The task was to find the biaxial strain in the (10-10) plane at which the density of states near the Fermi level of CoRh (WC type) reached 1.21 states/eV per atom, within 0.01 states/eV per atom. This was determined with PBEsol calculations in FLEUR. The calculations could be set up at -2.4, -1.2, 0, +1.2 and +2.4 % and at no other settings.

The search started at +2.4 %, which gave 1.18 states/eV per atom. The initial setting was at one end of the range, and the result was too low. All remaining candidates lay on one side of it. The next run used 0 % and gave 1.24 states/eV per atom. A straight-line estimate through the last two results gave roughly +1.2 %. Rounded to the nearest available setting, +1.2 %, this yielded 1.20 states/eV per atom. This was within the tolerance, and the search ended after three runs.